Determination of the biaxial strain in its plane at which In2SeS (single layer) attains a specified minimum direct gap

Calculations with PBE, carried out in CP2K, were used to determine the biaxial strain in its plane at which the minimum direct gap of In2SeS (single layer) equals 1.34 eV within 0.04 eV. Results exist for the settings -1.5, 0, +1.5 and +3 % only. Intermediate settings were not computed.

The run at 0 %, the first of the series, gives 1.57 eV. Being too high, the result calls for a second run. With no direction known from one run, −1.5 % is chosen, giving 1.83 eV. From the last two points, a linear estimate puts the target at roughly +1.3 %. The nearest setting is +1.5 %, where the result is 1.33 eV. With this result the target of 1.34 eV is met within the tolerance, and the search ends.